Here's the question. At what pressure does the density of MgF2 (Pa-3) reach 3.359 g/cm³, within 0.030 g/cm³? We answer it with PBEsol calculations in SIESTA. The choices are 0, 5, 10 and 20 GPa. Those are the only settings we can run.

We start at 5 GPa. That gives 3.504 g/cm³. So far the value is too high. We know that pressure raises the density. So the next setting is 0 GPa. It gives 3.354 g/cm³. This one is within the tolerance. So we are finished. It took two runs.